**The strain along [110] under uniaxial stress that gives SnO2 (rutile) a chosen minimum direct gap**

Calculations with BEEF-vdW, run in VASP, were used to find the strain along [110] under uniaxial stress that brings the minimum direct gap of SnO2 (rutile) to 0.57 eV, allowing a deviation of 0.01 eV. For this question the available runs cover -0.8, 0, +0.8 and +1.6 % only.

At 0 %, the starting point, the calculation yields 0.64 eV. Since the result is too high and one run cannot indicate the direction, -0.8 % is tried next, with the result 0.67 eV. Taking a straight line through the previous two runs, the target falls at about +1.87 %, and the closest setting that can be used, +1.6 %, produces 0.57 eV. The value is close enough to the target of 0.57 eV, which ends the search after three runs.